This search looks for the biaxial strain in the (001) plane that gives CoNi2Pd3 (Amm2) a mean nearest-neighbour distance of 2.585 Å, within 0.001 Å. Each run is a calculation with MACE-MPA-0 in MACE. Runs were possible at a fixed set of values, namely 0, +1, +2 and +3 %.

The search begins at +3 %, which gives 2.555 Å. The first result, from an end of the range, was too low. All remaining settings lie on one side of it. The next choice is +1 %. That run returns 2.574 Å. By a linear estimate, the target lies near -0.2 %. The next run uses the closest setting, 0 %. It returns 2.585 Å. It lies within the tolerance of the target. No further run is needed.